We want to find the biaxial strain in the (001) plane at which Ni6Pt2Si7Ge (Pm) has a mean nearest-neighbour distance of 2.3222 Å, with a tolerance of 0.0006 Å. To do this, we run PBE calculations in the unnamed code at several settings. The available settings are -3, -2, -1 and 0 %. Any answer therefore has to be one of these values.

To start, we try 0 %, which gives 2.3272 Å. The result so far is too high. Since stretching a crystal usually moves its atoms apart, the next setting should lie on the side that corrects this, so we ran −1 %, which gave 2.3222 Å. That is close enough to the target of 2.3222 Å, and no further runs were needed. In total the search took two runs.